This search seeks the strain along [1-100] under uniaxial stress at which the Young's modulus of B2PN (P3m1) equals 439.6 GPa within 2.0 GPa, computed with PBEsol in Quantum ESPRESSO. Calculations are available only at 0, +0.8, +1.6 and +2.4 %.

The run at 0 % returns 449.2 GPa.

An end setting was tried first, and its result exceeded the target. Settings on one side are left, so +0.8 % is run next, yielding 440.2 GPa.

This satisfies the tolerance, and the search is complete after two runs.